To find a crystal with an electron affinity of 4.0 eV within 0.1 eV among 10 films that contain oxygen, candidates are calculated one after another with rSCAN in VASP. Geometries come from a separate, earlier relaxation with PBEsol. The following table collects the band gap of each candidate from earlier calculations.

```
candidate      crystal structure                     film  band gap (eV)
Ga3InO6(100)                   –  12 Å, In at the surface            2.7
ZrO2(100)               P4_2/nmc                    9.0 Å            3.5
TiSiN2O(010)                  Cc                   11.6 Å            2.1
Ca2MgO3(001)                   –  14 Å, Mg at the surface            3.5
Al2O3(0001)                 R-3c                   13.0 Å            5.6
Na2SO4(010)                 Fddd                    7.3 Å            5.0
TiO2(001)                   Pnma                    9.0 Å            3.0
YNbO4(100)                  P2_1                    5.1 Å            3.1
HfWO4(100)                  P2_1                    9.8 Å            0.4
LiAlO2(11-20)               R-3m                    5.6 Å            4.1
```

Within films that contain oxygen, those with a larger band gap have mostly shown a smaller electron affinity in earlier results, and the selection follows this rule.

Al2O3(0001) comes first and gives 1.3 eV.

A value that is too low calls for a smaller band gap, so Ga3InO6(100), whose band gap is 2.7 eV, is calculated next, giving 4.4 eV.

From a linear estimate, the target should correspond to a band gap of about 3.1 eV. Next is YNbO4(100), whose band gap of 3.1 eV is nearest to that, giving 4.0 eV.

With this result the crystal sought is found, and no further candidates are examined.